The aim is to find the biaxial strain in the (001) plane at which NbAlO4 (C2/m) attains a band gap of 3.637 eV, to within 0.006 eV. Calculations with PBEsol in GPAW provide the answer. A prior relaxation with PBE supplies the crystal structures for these calculations. Only the settings -4.5, -3, -1.5 and 0 % enter the calculations, so the answer must come from among them.

We begin at 0 % and obtain 3.512 eV.

With the first run at the edge of the range and its value too low, every remaining candidate lies on one side. The search turns to -1.5 % and obtains 3.546 eV.

A linear estimate places the target at about -5.5 %. Taking the nearest available setting, -4.5 %, we obtain 3.634 eV.

This meets the target of 3.637 eV within the tolerance, so no further runs are needed.